The question: at which share of As replaced by P does the longitudinal speed of sound of NbAs2 (C2/m) reach 7.048 km/s, within 0.080 km/s? Calculations with PBEsol in VASP answer it. Runs are available only at 0, 25, 50, 75 and 100 %.

First run: at 0 %, the result is 5.949 km/s. The search starts at the edge of the range of settings. That first value is already too low. So every remaining candidate lies on one side. Next comes 50 %. The result is 6.635 km/s. By a linear estimate, the target lies at about 80 %. The nearest setting available is 75 %, which yields 7.038 km/s. This falls within the tolerance. No further runs are needed.